# Screening crystals of space group C2 by mean nearest-neighbour distance

Among 9 crystals of space group C2, we look for one whose mean nearest-neighbour distance is 2.794 Å, to within 0.020 Å. Each candidate is calculated in turn with PBEsol, using VASP.

For every candidate the mean atomic mass is already known, and the table below lists it.

```json
[
  {"candidate": "Ga2CdSe2S2", "mean atomic mass (u)": 68},
  {"candidate": "Nb2Ag2N3F3", "mean atomic mass (u)": 50},
  {"candidate": "Zn2Si2AsP3", "mean atomic mass (u)": 44},
  {"candidate": "VZnAs", "mean atomic mass (u)": 64},
  {"candidate": "LuSbAs", "mean atomic mass (u)": 124},
  {"candidate": "Cu3Au2Sn", "mean atomic mass (u)": 117},
  {"candidate": "Zr2HfTiS2O6", "mean atomic mass (u)": 47},
  {"candidate": "Li4SiCS6", "mean atomic mass (u)": 22},
  {"candidate": "Ti4Si7Ge", "mean atomic mass (u)": 38}
]
```

The choice is guided by what earlier results show for crystals of space group C2: a higher mean atomic mass usually comes with a larger mean nearest-neighbour distance.

1. The first candidate is Nb2Ag2N3F3, whose mean nearest-neighbour distance comes out as 2.034 Å.
2. The value falls short, so we pick LuSbAs, whose mean atomic mass is higher at 124 u. It yields 2.793 Å.

This crystal satisfies the search, which ends here after two runs.